Which of 15 crystals of three elements has an elastic constant C11 of 153.61 GPa, within 10.00 GPa? The search answers this by calculating one candidate at a time with LDA in VASP. For each candidate, the volume per atom is already known from previous calculations. The table collects these values.

| candidate | volume per atom (Å³) |
|---|---|
| MnCrGe2 (Heusler) | 12.2 |
| GaAgTe2 (I-42d) | 29.0 |
| Cd4Te3Se (P-43m) | 31.6 |
| Sc3InN (Pm-3m) | 16.7 |
| ScAlN2 (P4/mmm) | 9.7 |
| Li2CuBi (Heusler) | 15.7 |
| HfSeS (P3m1) | 22.0 |
| Cd2SeS (R3m) | 25.7 |
| Mg5SeS4 (I4/mmm) | 17.5 |
| Zn3TeS2 (P3m1) | 21.3 |
| BaCa2As2 (P-3m1) | 31.0 |
| Al2CuIr (Heusler) | 13.0 |
| MgBe2As2 (P-3m1) | 15.3 |
| NaLi2As (Heusler) | 15.4 |
| BaSnO3 (cubic perovskite) | 13.7 |

The choice of candidates is guided by earlier results. For crystals of three elements, those with a larger volume per atom mostly have a lower elastic constant C11.

The first run is for GaAgTe2. It gives 72.65 GPa. This result is too low. A crystal with a smaller volume per atom is therefore next. This is Cd2SeS, with a volume per atom of 25.7 Å³. It gives 90.96 GPa. The last two results define a straight line. It reaches the target at a volume per atom of about 14.4 Å³. BaSnO3 is nearest among those left, at 13.7 Å³, and it gives 310.95 GPa. A linear estimate from the last two results gives a volume per atom of about 22.3 Å³. The closest remaining candidate is HfSeS, with 22.0 Å³. Its result is 137.96 GPa. A linear estimate gives about 21.2 Å³ for the volume per atom. Among the remaining crystals, Zn3TeS2 at 21.3 Å³ is nearest. It gives 120.21 GPa. Zn3TeS2 does not follow the rule of thumb. Its result lies further from the target. Clearly the volume per atom is not the whole story, and the search continues. Since the value is too low, Mg5SeS4 follows, with its smaller volume per atom of 17.5 Å³. The result is 153.93 GPa. This is within the tolerance. This crystal is the one sought.